### Tuning the volume per atom of Zn4Ni3Cu (I4/mmm) through the biaxial strain in the (001) plane

To find the biaxial strain in the (001) plane at which Zn4Ni3Cu (I4/mmm) attains a volume per atom of 11.82 Å³, within 0.01 Å³, we performed a series of r2SCAN calculations with VASP 6.6.1. Since runs are possible only at -0.8, 0, +0.8 and +1.6 %, the answer is restricted to these values.

The search started from +0.8 %, which gives a value of 11.87 Å³. It is known that stretching a crystal usually gives it more volume. As the current result was too high, this pointed to 0 % as the next setting, and the run there gave 11.82 Å³. This is close enough to the target of 11.82 Å³ to fall within the tolerance, which ended the search.